The question is which pressure brings the volume per atom of Si4SnC5 (I-4) to 11.401 Å³, within 0.030 Å³. Calculations with GFN1-xTB in tblite 0.8.0 answer it. Runs are possible only at 0, 3, 6 and 12 GPa.

Run one is at 0 GPa. It gives 11.587 Å³. The value so far is too high. It is known that pressure lowers the volume per atom. This points to 3 GPa. The run there gave 11.414 Å³. This meets the target of 11.401 Å³ within the tolerance. The search stops after two runs.